We determine, with PET-OMAD-S in UPET, the share of N replaced by As at which AlN (wurtzite) attains a Debye temperature of 361.6 K to within 20.0 K. Calculations are available only at 0, 16.7, 66.7, 83.3 and 100 %.

The first run, at 16.7 %, gives 723.7 K. Since the result is too high and a single run fixes no direction, 66.7 % is tried next and gives 450.5 K. A straight line through the last two runs reaches the target at about 83 %. The nearest available setting, 83.3 %, gives 403.4 K. Linear estimation puts the target at about 98 %. The nearest setting available is 100 %, giving 361.3 K. This is within tolerance, and the search ends.